This page records a search for the strain along [010] under uniaxial stress that gives Sb4Se3S3 (Pm) a volume per atom of 26.096 Å³, within 0.004 Å³. All runs were made with PET-MAD-S 1.6+D3(BJ) in UPET 0.3.1. The runs are restricted to -0.5, 0, +0.5 and +1 %.

A starting run at 0 % yields 26.118 Å³. It is known that stretching a crystal usually gives it more volume. With the current value too high, the search was therefore moved to -0.5 %, which gave 26.095 Å³. Since the tolerance is satisfied, the search stops at this point, after two runs. Between the runs, interpolation gives about -0.478 % for exactly 26.096 Å³.